# Finding the biaxial strain in the (001) plane at which SiTe2 (Ibam) reaches a chosen band gap

In this exercise we ask at which biaxial strain in the (001) plane the band gap of SiTe2 (Ibam) reaches 0.39 eV, within 0.01 eV. We answer the question with SCAN calculations in GPAW. Before these calculations, all structures were relaxed with a different method, r2SCAN+D3(BJ). Keep in mind that runs are available only at -1.5, -0.75, 0, +0.75 and +1.5 %, so the answer has to be one of these values.

The first calculation, at 0 %, yields 0.45 eV. That is above the target, but one point is not enough to know in which direction to move. A second run at +0.75 % gives 0.49 eV. Because the result moved away from the target, we switch to the opposite side and run at -0.75 %, which gives 0.38 eV. This meets the target of 0.39 eV within the tolerance, and the search is complete. Interpolated between the runs, the setting for exactly 0.39 eV comes out at around -0.643 %.